The task is to find the share of S replaced by N giving Sc2SnS4 (P4/mmm) a density of states near the Fermi level of 0.21 states/eV per atom, to within 0.03 states/eV per atom. Runs are done with PBEsol in Quantum ESPRESSO. At present, runs can be done only at 0, 6.25, 12.5 and 25 %.

At 25 %, the first run gives 0.13 states/eV per atom. Since the first run, at an extreme setting, came out too low, settings on only one side are left. Next: 6.25 %, giving 0.29 states/eV per atom. The last two runs, joined by a straight line, point to about 15.6 %. The nearest setting available is 12.5 %, which gives 0.27 states/eV per atom. No setting meets the target. 12.5 % and 25 % are neighbours and bracket 0.21 states/eV per atom, yet both miss the tolerance. Closest: 12.5 %, at 0.27 states/eV per atom. Linear interpolation places the target near 17.9 %.